**Volume per atom of BAsO4 (I-4) as a function of strain along [110] under uniaxial stress**

This section finds the strain along [110] under uniaxial stress giving BAsO4 (I-4) a volume per atom of 11.842 Å³, within 0.009 Å³, using PBE calculations in SIESTA. Calculations are available only at 0, +1, +2 and +3 %.

The search starts at +2 %, which gives 11.907 Å³. 0 % is chosen next. The value so far is too high, and stretching a crystal usually gives it more volume. The run with 0 % gives 11.781 Å³. From the last two points, a straight line predicts the target at about +1.0 %. Running at +1 %, the nearest available value, gives 11.845 Å³. This is within the tolerance, and the search ends.